### Finding the thickness of a film with (100) faces that gives Ti2GaSeS2 (C2) a chosen surface energy

At which thickness of a film with (100) faces does the surface energy of Ti2GaSeS2 (C2) reach 0.51 J/m², within 0.03 J/m²? Calculations with PBEsol in GPAW 26.7.0 answer this. Calculations are available only at the following settings: 3.5, 7.1, 10.6 and 14.1 Å.

The first run, at 14.1 Å, gives 0.25 J/m².

Since the first run already sat at one end of the range of settings and its value was too low, the remaining candidates all lie on one side of it. Of these, 10.6 Å comes next, and it gives 0.52 J/m².

This is within the tolerance of the target, so the search ends here.